## Finding a target longitudinal speed of sound among crystals that contain oxygen

Among 13 crystals that contain oxygen, I searched for the one whose longitudinal speed of sound is 8.972 km/s, with a tolerance of 0.200 km/s. I calculated the longitudinal speed of sound for each candidate in turn using SevenNet-0 in SevenNet 0.13.0.

From earlier calculations, I already knew the volume per atom of each candidate. These values are listed here:

```
candidate,structure,volume per atom (Å³)
ScAlO3,R-3,10.3
La2HfPbO6,R-3,16.5
Sr2ZrSnO6,P4mm,14.4
HfSiGe2O8,Pmmm,10.1
Zr3GeO8,R-3m,10.9
Sr2ZrTaO6,P4/mmm,14.1
CsRbCl2O6,R3m,20.5
Mg2Ti3GaO8,R-3m,11.1
ScAlO3,Imma,9.8
InCu3O2,Pmma,14.9
K2TaNbO6,P4/mmm,13.2
CaZn2O3,P3m1,14.2
Sc2SiGeO7,Cm,12.3
```

Since earlier results for crystals that contain oxygen show that a larger volume per atom mostly means a lower longitudinal speed of sound, I used the volume per atom to decide where to look next. The search started with InCu3O2, whose longitudinal speed of sound turned out to be 3.830 km/s. This was too low, so I chose a crystal with a smaller volume per atom next: ScAlO3 (Imma), whose volume per atom is 9.8 Å³. It gave 8.946 km/s. I found that ScAlO3 (Imma) reaches 8.946 km/s, which meets the target, so the search ended here after two runs.